Our target is an elastic constant C13 of 69.18 GPa, with a tolerance of 3.00 GPa, somewhere among 10 crystals of space group P3m1 that contain phosphorus. We calculate the candidates one by one with MACE-MPA-0 in MACE.

Earlier calculations have already provided the mean nearest-neighbour distance of these candidates. They are listed here.

```json
[
  {"candidate": "GaB2P3", "mean nearest-neighbour distance (Å)": 2.06},
  {"candidate": "AlGa3In4P8", "mean nearest-neighbour distance (Å)": 2.44},
  {"candidate": "Ga6As3P2N", "mean nearest-neighbour distance (Å)": 2.32},
  {"candidate": "VMnAsP", "mean nearest-neighbour distance (Å)": 2.36},
  {"candidate": "MnPbAsP", "mean nearest-neighbour distance (Å)": 2.45},
  {"candidate": "Al2B2AsPN2", "mean nearest-neighbour distance (Å)": 1.79},
  {"candidate": "Al2Ga3InP6", "mean nearest-neighbour distance (Å)": 2.39},
  {"candidate": "FeMoAsP", "mean nearest-neighbour distance (Å)": 2.35},
  {"candidate": "SrZn2AsP", "mean nearest-neighbour distance (Å)": 2.63},
  {"candidate": "ZnGeAsP", "mean nearest-neighbour distance (Å)": 2.37}
]
```

The search is guided by a trend seen in earlier results for crystals of space group P3m1 that contain phosphorus. Those with a larger mean nearest-neighbour distance mostly have a lower elastic constant C13. For the first candidate, AlGa3In4P8, the calculation gives 41.10 GPa. The target lies above this result, so the search continues with Ga6As3P2N, which has a smaller mean nearest-neighbour distance of 2.32 Å. It yields 43.28 GPa. The result is below the target. We move to a crystal with a smaller mean nearest-neighbour distance, GaB2P3 at 2.06 Å, and obtain 74.41 GPa. After three runs, the workflow stops without finding a suitable crystal. The earlier results and the search rule point to a mean nearest-neighbour distance between 2.06 Å and 2.32 Å. No candidate left to try lies in that interval, and the nearest value we obtained was 74.41 GPa, for GaB2P3.